### A target elastic constant C44 among crystals that contain nitrogen

Among 9 crystals that contain nitrogen, which has an elastic constant C44 of 63.95 GPa? We accept a deviation of 4.00 GPa. The elastic constant C44 comes from PET-OMat-S calculations in UPET 0.3.1, one candidate at a time.

The table below shows the volume per atom of each candidate, as found in earlier calculations.

```
candidate   structure  volume per atom (Å³)
Ti8Al2C3N3       P3m1                11.785
Al3CoN            R3m                12.984
Zr4Nb2C3N3      P-3m1                12.111
ScGaIn3N5         R3m                14.963
Ta3Cr3N4         P4mm                10.774
Hf2NbMoN4        P3m1                11.379
Ti2PN          P4/mmm                12.728
Al3P2N          I-4m2                16.771
B4AsPN2           R3m                 9.332
```

A guide for crystals that contain nitrogen: when the volume per atom is larger, the elastic constant C44 is mostly lower. Earlier results show this.

We start with B4AsPN2, which gives 150.79 GPa.

This lies above the target. We move to a larger volume per atom and pick Al3CoN (12.984 Å³). It gives 22.67 GPa.

A linear estimate from the last two points gives a volume per atom of about 11.807 Å³. Of those left, Ti8Al2C3N3 comes nearest, with 11.785 Å³. It gives 127.81 GPa.

With a straight line through the last two results, we expect the target near a volume per atom of 12.513 Å³. We take Ti2PN (12.728 Å³) and get 64.45 GPa.

This is the crystal we looked for.